Finding the pressure that gives Ta2Si (I4/mcm) the wanted lattice parameter c

Question: at which pressure does Ta2Si (I4/mcm) reach a lattice parameter c of 4.967 Å, to within 0.005 Å? The answer comes from r2SCAN calculations run in the unnamed plane-wave code. The available runs cover 0, 4, 8, 12 and 16 GPa, and nothing in between or beyond.

At 0 GPa, the first result is 5.047 Å. The value so far is too high. Since pressure usually shortens the lattice parameters, the next setting to try is 4 GPa, which gives 5.018 Å. A straight line through the last two runs reaches the target at about 11.0 GPa. The nearest available setting is 12 GPa, which gives 4.965 Å. It is within the tolerance, so the search is done after three runs.